Target: a mean nearest-neighbour distance of 3.0362 Å for InTe (I4/mcm), within 0.0007 Å. Variable: shear strain between [100] and [001]. Method: PBE in VASP. The set of possible settings is fixed. It consists of 0, +1.5, +3 and +4.5 %.

The search begins at +1.5 %, with a result of 3.0485 Å. Too high. A single run cannot tell which way to go. The next run is at +4.5 %: 3.0362 Å. This lies within the tolerance. The search ends.